### Searching over the biaxial strain in the (10-10) plane for a wanted density in Sc2In (P6_3/mmc)

The target for Sc2In (P6_3/mmc) is a density of 5.31 g/cm³, within 0.01 g/cm³. The setting to find is the biaxial strain in the (10-10) plane, and PBEsol calculations in VASP 6.6.1 are used for it. Only a fixed set of settings can be run here: -3.6, -2.4, -1.2 and 0 %.

We start at 0 % and get 5.08 g/cm³.

We are too low at the moment. Since stretching a crystal usually lowers its density, −2.4 % is the sensible next step. It comes out at 5.24 g/cm³.

A straight line through the last two runs reaches the target at about −3.4 %. The nearest available setting is −3.6 %, which gives 5.31 g/cm³.

Close enough to the target of 5.31 g/cm³. The search ends after three runs.